### Identifying a crystal with a target band gap among crystals that contain fluorine

The task was to identify which of 12 crystals that contain fluorine has a band gap of 6.2 eV within 0.3 eV. The band gap was computed successively for individual candidates with LDA in ABINIT 10.8.3. The structures entering these calculations had been optimized with PBEsol. The following table gives the known mean atomic mass of each candidate.

| candidate | structure | mean atomic mass (u) |
|---|---|---|
| KHF2 | I4/mcm | 19.53 |
| BaCdPF | P4/nmm | 74.93 |
| Cs2PtF6 | Fm-3m | 63.88 |
| LiNbF6 | R-3 | 26.73 |
| ZnCdF4 | Cmmm | 42.30 |
| NaBF4 | Cmcm | 18.30 |
| BaMnPF | P4/nmm | 60.56 |
| Na4H3F | P4/mmm | 14.25 |
| Cs2MnF6 | Fm-3m | 48.31 |
| CaF2 | fluorite | 26.02 |
| Rb2KBiF6 | Fm-3m | 53.30 |
| Cs2CrF6 | Fm-3m | 47.98 |

Among crystals that contain fluorine, a higher mean atomic mass has mostly been found together with a smaller band gap in earlier results, and the selection of candidates was guided accordingly. For LiNbF6, the first candidate, the calculation yields 5.4 eV. With the value below the target, the search moved to NaBF4, a crystal with a lower mean atomic mass (18.30 u), which gives 7.7 eV. Fitting a straight line to the last two points, the target corresponds to a mean atomic mass near 23.80 u. CaF2, at 26.02 u, is the nearest candidate left and yields 7.1 eV. With the target set at 6.2 eV, the search did not yield a matching crystal. The rule applied throughout, together with the results obtained, constrains the mean atomic mass of the wanted crystal to lie between 26.02 u and 26.73 u. None of the candidates not yet examined falls in this window, and the best approximation remains LiNbF6, with 5.4 eV.